I search for the share of C replaced by P that brings the volume per atom of TaC (rock salt) to 10.808 Å³ ± 0.200 Å³, calculating with LDA in VASP 6.6.1. I can run calculations only at the following settings: 0, 25, 50, 75 and 100 %.

Run one, at 75 %: 14.444 Å³.

Too high so far. I probe 50 % to see which way the value moves, and obtain 13.265 Å³.

The last step went the right way but not far enough, so I go on to 0 %. It gives 10.834 Å³.

This result lies within the tolerance of the target, and I stop after three runs.